### Locating the pressure at which Zr2Sn2SeS7 (P3m1) attains a given lattice parameter c

At which pressure does the lattice parameter c of Zr2Sn2SeS7 (P3m1) come to 23.31 Å, within 0.05 Å? This was determined from r2SCAN+D3(BJ) calculations performed in VASP. Runs are available at 0, 0.5, 1 and 2 GPa and at no other settings.

The search started at 0 GPa, where the value obtained was 23.87 Å. It is known that pressure usually shortens the lattice parameters. With the current value too high, the search moved to 1 GPa, where the result was 23.34 Å. With this value inside the tolerance, the search was concluded.